For SnSb2Te2Se2 (single layer), the strain along a shortest lattice vector under uniaxial stress is sought at which the minimum direct gap comes to 0.530 eV, within 0.007 eV. Each run is a calculation with r2SCAN in VASP. The set of settings at which calculations were possible is limited to 0, +0.8, +1.6 and +3.2 %.

The first calculation, at 0 %, gives 0.597 eV. A value that is too high at an extreme setting leaves only one direction open. Accordingly, +1.6 % was examined next, and it gave 0.533 eV. The target is thus reached within the tolerance, and the search ends here.